Goal: a minimum direct gap of 0.806 eV, within 0.050 eV, among 10 crystals that contain molybdenum. Candidates are calculated singly with PBE in GPAW. All calculations start from structures that had been relaxed with rVV10. The mean atomic mass of each candidate is already known and is listed below.

| candidate | structure | mean atomic mass (u) |
|---|---|---|
| Mo2SeS3 | P3m1 | 61.18 |
| W3MoSe8 | P-6m2 | 106.60 |
| WMo3Te8 | Pmm2 | 124.37 |
| W3MoTe8 | P-6m2 | 139.02 |
| MoSe2 | R3m | 84.63 |
| WMoO6 | Pmn2_1 | 46.97 |
| Mo2Te3Se | P3m1 | 108.95 |
| WMoO6 | Pmc2_1 | 46.97 |
| MoSe2 | P6_3/mmc | 84.63 |
| MoTe2 | P6_3/mmc | 117.05 |

Among crystals that contain molybdenum, a higher mean atomic mass mostly goes with a smaller minimum direct gap, as earlier results show. The search uses this to pick candidates. Starting with MoSe2 (R3m), the minimum direct gap comes out as 1.335 eV. Above the target: the next choice is MoTe2, with a higher mean atomic mass of 117.05 u, giving 0.903 eV. A straight line through the last two results puts the target at a mean atomic mass of about 124.33 u. Of the remaining candidates, WMo3Te8 comes nearest, at 124.37 u, and gives 0.826 eV. This crystal is the one sought, and the search ends.